Finding a crystal with a specified band gap among crystals of space group I-4

We ask which of 9 crystals of space group I-4 has a band gap of 1.7 eV, within 0.2 eV. We compute the band gap for one candidate at a time with mBJ in VASP 6.6.1. We used structures relaxed previously with PBEsol.

The mean atomic mass is already known for every candidate, as listed below.

| candidate | mean atomic mass (u) |
|---|---|
| MgCu2SiTe4 | 86.24 |
| Al5SbP4 | 38.06 |
| BPO4 | 17.63 |
| Zr2HfTiO8 | 44.73 |
| Al2HgTe4 | 109.28 |
| Zn4SnO5 | 46.02 |
| ZrHfSiGeO8 | 41.54 |
| LiZnPSe4 | 59.88 |
| BAsO4 | 24.95 |

Among crystals of space group I-4, those with a higher mean atomic mass mostly have a smaller band gap, according to earlier results. The search uses this trend.

1. The first candidate is BPO4. Its band gap comes out as 10.2 eV.
2. This exceeds the target. The next candidate has a higher mean atomic mass. We choose Al2HgTe4, with 109.28 u, which yields 1.6 eV.

With this result inside the tolerance, the search identifies this crystal and stops.